### Candidates for a target formation energy among crystals that contain titanium

Target: a formation energy of -1.29 eV/atom, within 0.05 eV/atom, among 14 crystals that contain titanium. Each candidate is calculated separately with PET-OMat-S in UPET.

For each candidate, the mean nearest-neighbour distance from earlier calculations is as follows.

```
candidate      structure  mean nearest-neighbour distance (Å)
HfTiN             Pmn2_1                                2.150
Hf5TiTe6           P-62m                                2.870
TiMoSi            I4_1md                                2.453
TiMoN2            P4/mmm                                2.139
Ti4Nb4Si5Ge3          Pm                                2.608
Ti3Co         Cu3Au type                                2.782
KTiSe2               R3m                                2.796
ZrTiCu2             Pmma                                2.616
HfTiNbN3            Imm2                                2.175
HfTi3Si4          P2_1/m                                2.513
HfTiNbRuN4          P2/m                                2.177
Hf4TiCrC2N4         Amm2                                2.163
TiSn3S8             R-3m                                2.527
Ti2Ni2SiGe        Pmn2_1                                2.418
```

The selection uses a trend seen in earlier results for crystals that contain titanium: a larger mean nearest-neighbour distance mostly comes with a higher formation energy.

First, TiMoSi is calculated, giving 0.17 eV/atom. Since the result exceeds the target, the search turns to HfTiN, whose mean nearest-neighbour distance is smaller, at 2.150 Å. Its result is -1.29 eV/atom. With a deviation from -1.29 eV/atom inside the tolerance, this crystal is the one sought.